Calculations with r2SCAN in VASP determine at which biaxial strain in the (0001) plane the minimum direct gap of Mg4TeSe3 (R3m) comes to 2.01 eV within 0.01 eV. The crystal structures come from a prior relaxation with PBE. The available settings are limited to -3, -2, -1 and 0 %.

A first run at 0 % gives a value of 2.12 eV.

The result at the extreme setting exceeds the target, which leaves settings on a single side. Of these, −2 % is the next to run, and it returns 2.01 eV.

The result meets the target of 2.01 eV within the tolerance, so the search stops after two runs.